Calculations with PBEsol in the unnamed code determine the share of Pb replaced by Sn at which the volume per atom of Pb3O4 (P4_2/mbc) comes to 17.91 Å³, within 0.06 Å³. Runs can be performed at 0, 16.7, 66.7, 75 and 100 % and at no other setting.

At 100 %, the first result is 16.60 Å³. The first run used an extreme setting and gave a value that is too low, which leaves settings on one side only. The next is 75 %, giving 17.43 Å³. By a straight line through the last two results, the target lies at about 60.5 %. Run at the nearest setting, 66.7 %: 17.72 Å³. The change went the right way but not far enough. At 0 %, further on, the result is 18.59 Å³. The target lies between the results at 0 % and 66.7 %, so the next run is at 16.7 %, between them. It gives 18.02 Å³. Between the neighbouring settings 16.7 % and 66.7 %, the results pass the target 17.91 Å³ without either coming within the tolerance. Setting 16.7 % comes closest, with 18.02 Å³. By linear interpolation the target would be reached at about 35.0 %.